### Controlling the strain normal to the plane of Li4VInO6 (Cm) through the biaxial strain in the (001) plane

The question is at which biaxial strain in the (001) plane the strain normal to the plane of Li4VInO6 (Cm) reaches −0.551 %, within 0.100 %. Calculations with PBE in CP2K provide the answer. Calculations are available only at -1, -0.5, +0.5 and +1 %, so the search is confined to these settings.

Starting at +1 %, the calculation gives −1.048 %.

It is known that a crystal that is stretched in a plane usually gets thinner across it. As the result so far was too low, the search continued with +0.5 %, yielding −0.504 %.

This lies within the tolerance, and the search ended there.

Exactly −0.551 % would correspond, by interpolation between the runs, to roughly +0.543 %.